# Pressure needed for a given change in volume per atom of VW2Si6 (Immm)

This search looks for the pressure at which VW2Si6 (Immm) has a change in volume per atom of -3.7 %, within 0.2 %. Each run uses rev-vdW-DF2 in CP2K 2026.2. Runs are available only at 4, 8, 12 and 16 GPa.

Starting at 4 GPa, the calculation gives -1.9 %. The starting setting was the most extreme one available. Its value exceeded the target. Settings on the far side do not exist, so the search moved the other way. With 12 GPa, the value is -5.3 %.

A straight line through the last two runs reaches the target at about 8.2 GPa. The nearest available setting is 8 GPa. It gives -3.7 %. The target of -3.7 % is reached within the tolerance. The search ends here after three runs.